TiSiO4 (Cmmm): the strain along [001] under uniaxial stress required for a given volume per atom

The question was at which strain along [001] under uniaxial stress the volume per atom of TiSiO4 (Cmmm) reaches 9.29 Å³, within 0.01 Å³. It was answered by calculations with MACE-MPA-0 in MACE. The answer has to be looked for among -1, 0, +1 and +2 %, since runs are possible at these settings only.

At 0 %, the first run gave 9.26 Å³. Because the result so far was too low and stretching a crystal usually gives it more volume, +1 % was chosen next. It gave 9.29 Å³. The target of 9.29 Å³ is met within the tolerance, so no further runs were needed.